### The strain along [0001] under uniaxial stress that gives Si5SnC6 (P3m1) a chosen transverse strain

The target is a transverse strain of 0.224 % for Si5SnC6 (P3m1), within 0.020 %. The setting to vary is strain along [0001] under uniaxial stress. Each run uses PET-OMat-S in UPET. The settings at which a calculation may be performed are restricted to -2, -1, +1 and +2 %.

At +1 %, the first run yields -0.098 %. So far the result was too low. It is known that a crystal that is stretched in one direction usually shrinks across it. That pointed to -1 % as the next setting. The run gave 0.095 %.

The last two runs give a straight line. That line hits the target at roughly -2.3 %. So the next run is at -2 %. It yields 0.215 %. This result is within the tolerance. In total the search used three runs.